To find the share of K replaced by Na that gives KNbO3 (R3m) a lattice parameter a of 5.6964 Å within 0.0050 Å, I ran a series of PBE calculations with VASP. I could run the calculations only at the following settings: 0, 33.3, 66.7 and 100 %.

The first run, at 100 %, gave 5.6279 Å.

At the extreme setting used first, the result came out too low. This left settings on one side only, and the following run, at 66.7 %, gave 5.6640 Å.

A straight line through the last two runs reaches the target at about 37 %. The nearest available setting is 33.3 %, and it gave 5.6993 Å.

This is within the tolerance, so the search ended there after three runs.